This search looks for the biaxial strain in the (001) plane that brings the minimum direct gap of LaTaPb2O6 (C2/m) to 1.985 eV within 0.002 eV. All runs use PBE in CP2K 2026.2. Relaxation of the structures had been done with r2SCAN before this step. At present, the calculations can be carried out at -2.4, -1.2, 0, +1.2 and +2.4 % only.

The search begins at 0 %, which gives 1.966 eV. As the value is below the target and the direction is not yet known, a run at -1.2 % follows. The result is 1.982 eV. The last change moved toward the target without reaching it, and -2.4 %, further on, gives 1.986 eV. With this result inside the tolerance, no further runs are needed. By interpolation, the value would be exactly 1.985 eV at about -2.10 %.

In the table that follows, each run described so far is listed in the order in which it was made.

```
strain (%),minimum direct gap (eV)
0,1.966
-1.2,1.982
-2.4,1.986
```